## K2ZrZnO4 (F-43m): density as a function of pressure

The question is at which pressure the density of K2ZrZnO4 (F-43m) reaches 2.976 g/cm³, within 0.010 g/cm³. Calculations with PET-MAD-S 1.6 in UPET answer it. Only the settings 0, 1.5, 3 and 6 GPa are available for runs.

The search starts at 6 GPa. The value there is 3.078 g/cm³. The result up to now is too high. The relevant fact is that pressure raises the density. This points toward 1.5 GPa. At 1.5 GPa the value is 2.912 g/cm³. A linear estimate from the last two runs puts the target near 3.2 GPa. The run is made at 3 GPa, the closest setting. The result is 2.971 g/cm³. This value counts as a match for the target of 2.976 g/cm³. The search ends here.